### Finding the pressure that gives W4Si3Ge5 (Imm2) a wanted lattice parameter b

For W4Si3Ge5 (Imm2), the lattice parameter b is to be brought to 9.26 Å, within 0.01 Å, by choosing the pressure. Calculations with BEEF-vdW in VASP 6.6.1 at different settings settle the question. Calculations are available only at 0, 5, 10 and 15 GPa, so the answer has to be chosen from among these settings.

The first run, at 0 GPa, gives 9.34 Å.

The result up to now is too high. It is known that pressure usually shortens the lattice parameters, so the setting should be changed in that sense, and we therefore try 10 GPa, obtaining 9.18 Å.

Drawing a straight line through the last two results, we expect the target near 5.0 GPa. We therefore run at 5 GPa, the closest available setting, and obtain 9.26 Å.

That is close enough to the target, and the search is complete after three runs.